Target: band gap of 2.92 eV, tolerance 0.20 eV, among 15 crystals that contain hafnium. Band gap is computed per candidate, using TPSS in Quantum ESPRESSO. The crystal structures used here had been relaxed with r2SCAN.

Candidates with their known mean atomic mass:

| candidate | structure | mean atomic mass (u) |
|---|---|---|
| HfCoNiSi2 | C2/m | 70.5 |
| HfPtSi2 | Pmc2_1 | 107.4 |
| HfN | rock salt | 96.2 |
| ZrHfTi2O8 | P422 | 41.1 |
| Hf3N2O3 | Cmcm | 76.4 |
| Hf4Mo2CN5 | P-3m1 | 82.3 |
| HfSiO4 | P-3m1 | 45.1 |
| ZrHfO4 | P2_1 | 55.6 |
| HfSiO4 | I4_1/amd | 45.1 |
| ZrHfCo2Ni2Si4 | C2/m | 61.7 |
| HfC | rock salt | 95.3 |
| HfO2 | rutile | 70.2 |
| ZrHf3O8 | Cmmm | 62.9 |
| Zr3Hf3N4O6 | Cm | 60.1 |
| HfS | WC type | 105.3 |

The choice follows a trend seen before in crystals that contain hafnium. A higher mean atomic mass there mostly means a smaller band gap. First candidate: ZrHfCo2Ni2Si4. Band gap: 0.00 eV. Result too low. Next candidate ZrHfTi2O8, mean atomic mass 41.1 u, lower than before. Result 3.22 eV. The result is above target, so HfSiO4 (P-3m1), with a higher mean atomic mass of 45.1 u, is next. It gives 4.37 eV. The result for HfSiO4 (P-3m1) moved away from the target, against the rule of thumb. Mean atomic mass is not all that counts. Result too high. Next candidate Zr3Hf3N4O6, mean atomic mass 60.1 u, higher than before. Result 2.96 eV. Match found after four runs: this is the crystal that was sought.